The aim is the strain along [110] under uniaxial stress at which the transverse strain of Na4H3F (Pm-3m) comes to 0.20 %, within 0.02 %. The runs use PBEsol in Quantum ESPRESSO. Calculations are available only at -1, -0.5, +0.5 and +1 %.

Starting at −0.5 %, the value is 0.10 %. It is known that a crystal that is stretched in one direction usually shrinks across it. The value so far is too low, so the search continues with −1 %, which yields 0.20 %. The value falls within the tolerance, and no further runs are needed.